### A search among crystals that contain titanium for a chosen maximum zone-centre phonon frequency without LO shift

In this section I look among 10 crystals that contain titanium for one whose maximum zone-centre phonon frequency without LO shift is 228 cm⁻¹, to within 10 cm⁻¹. Each candidate was calculated in turn with BLYP, using SIESTA. The table below gives the mean atomic mass of every candidate, which was known before the search began.

| candidate | mean atomic mass (u) |
|---|---|
| TiPt (CsCl type) | 121 |
| TiO2 (P4_2/nmc) | 27 |
| HfTi3 (P4/mmm) | 81 |
| Ti3Au (Cu3Au type) | 85 |
| TiCo (CsCl type) | 53 |
| Ti3Cu (Cu3Au type) | 52 |
| PbTiO3 (cubic perovskite) | 61 |
| MgTi3 (Cu3Au type) | 42 |
| TiRu (CsCl type) | 74 |
| TiZn (CsCl type) | 57 |

For crystals that contain titanium, previous results indicate that the maximum zone-centre phonon frequency without LO shift is mostly lower when the mean atomic mass is higher. This tells me which candidate to take next. The first candidate is TiCo, with a maximum zone-centre phonon frequency without LO shift of 209 cm⁻¹. The result is below the target. Moving to a lower mean atomic mass, I took Ti3Cu, at 52 u, which gives 233 cm⁻¹. This crystal is the one sought, and two runs were enough to find it.